# Identifying a crystal among single layers with a required work function

Which of 13 single layers has a work function of 5.342 eV, within 0.040 eV? The work function is calculated for one candidate at a time with PBE in the unnamed code.

For each candidate, the mean nearest-neighbour distance has already been calculated. These values are as follows.

```
candidate,mean nearest-neighbour distance (Å)
FeSbSe4,2.502
TiCl3,2.427
Ga2Sb2Te3SeS2,2.679
NbMoSe4,2.564
TiTa4S10,2.461
TiTaMo2Se8,2.554
TaNbMo2Se8,2.566
InFe3Cl4O4,2.134
Ge2Se3S,2.523
In2Sb2Te3SeS2,2.777
ZrTeSe,2.770
HfTe2,2.901
CdFeBr4,2.677
```

Previous calculations on single layers show that a smaller work function is mostly found together with a larger mean nearest-neighbour distance. The next candidate is chosen with this in mind.

The search starts with Ge2Se3S, and the result is 5.663 eV. The result is too high, so a crystal with a larger mean nearest-neighbour distance is taken next: CdFeBr4, with a mean nearest-neighbour distance of 2.677 Å. It gives 5.348 eV. This candidate satisfies the target within the tolerance, which completes the search after two runs.